### Search for the biaxial strain in its plane that gives TaS2 (single layer) a target minimum optical phonon frequency

At which biaxial strain in its plane does TaS2 (single layer) have a minimum optical phonon frequency of 199.3 cm⁻¹? A deviation of up to 0.5 cm⁻¹ is accepted. The search uses PET-MAD-S 1.6 calculations run in UPET. Runs are possible only at the following settings: -1.5, -0.75, 0, +0.75 and +1.5 %.

The search starts at +1.5 %. The result is 192.8 cm⁻¹. Run 1 used the outermost setting. The value was below the target. Settings past this end do not exist. The search therefore continues inward with 0 %. This run gives 196.8 cm⁻¹. The last two results define a straight line. It meets the target near -0.94 %. The next run is at -0.75 %, the nearest available setting, and gives 199.3 cm⁻¹. The target of 199.3 cm⁻¹ is met within the tolerance. The search stops here.

The table below lists all runs described above, in the order in which they were made.

```
strain (%)  min. optical phonon at Γ (cm⁻¹)
1.5                                   192.8
0                                     196.8
-0.75                                 199.3
```